Searching among single layers that contain selenium for a given electron affinity

We now seek, among 11 single layers that contain selenium, a crystal with an electron affinity of 3.3 eV, allowing 0.1 eV. The electron affinity is obtained with LAK in VASP for one candidate after another. The geometry of each crystal comes from an earlier relaxation with PBE+D3(BJ), which is a different method from the one used here.

We begin from the band gap of the candidates, available from earlier calculations and listed below.

| candidate | band gap (eV) |
|---|---|
| HfSe2 | 1.05 |
| WSe2 | 1.84 |
| ZrSn3Se8 | 0.73 |
| ZrHfSe2S2 | 1.11 |
| HfSeS | 1.27 |
| MoSe2 | 1.71 |
| SnSe2 | 1.32 |
| GeSn2Se6 | 0.97 |
| GaSe | 2.87 |
| In2SeS | 2.26 |
| Bi2TeSe2 | 1.77 |

For single layers that contain selenium, previous results indicate that the band gap and the electron affinity tend to move in opposite directions, those with a larger band gap mostly having a smaller electron affinity. We use this to pick candidates.

For GeSn2Se6, the first candidate, the calculation gives an electron affinity of 5.2 eV.

This is too high, so the next candidate should have a larger band gap: GaSe, with a band gap of 2.87 eV. It gives 3.3 eV.

This crystal is therefore the one we were looking for.